Lattice parameter a of In4CN3 (Pm-3m) as a function of share of In replaced by Zr: locating a target value

For In4CN3 (Pm-3m), the share of In replaced by Zr is sought at which the lattice parameter a equals 4.6137 Å within 0.0050 Å. The search uses PBEsol as implemented in VASP 6.6.1. Only the settings 0, 25, 75 and 100 % are available for these runs.

Run one is made at 0 % and gives 4.6787 Å.
The first run was made at one end of the range of settings, and its value came out too high. Only settings on one side of it therefore remain, so 75 % was run next, giving 4.6166 Å.
With this the target of 4.6137 Å is met to within tolerance, and no further runs are needed.